For TiSi (Cmmm), the mean nearest-neighbour distance is to reach 2.631 Å, within 0.001 Å. The pressure needed for this is found with PET-OMat-S calculations in UPET. Runs are available only at 0, 2.5, 5 and 7.5 GPa.

The search starts at 0 GPa. This gives 2.637 Å.

The next run uses 2.5 GPa and gives 2.631 Å. This choice follows from the last result, which was too high, and from the fact that pressure usually brings the atoms closer together. This lies close enough to the target of 2.631 Å. The search stops after two runs.